The question is at which biaxial strain in the (001) plane the volume per atom of HfTi3O8 (C222) reaches 11.75 Å³, within 0.02 Å³. Calculations with PBEsol in VASP answer it. We can run calculations at the following settings only: -3, -2, -1 and 0 %.

At 0 %, the first run gives 11.96 Å³. The last value was too high. It is known that stretching a crystal usually gives it more volume. We therefore try -1 %. With this setting the result is 11.85 Å³.

The last two runs define a straight line. That line meets the target at about -1.9 %. The next run is at the nearest available setting, -2 %, and gives 11.75 Å³. This is within the tolerance of the target. The search stops here.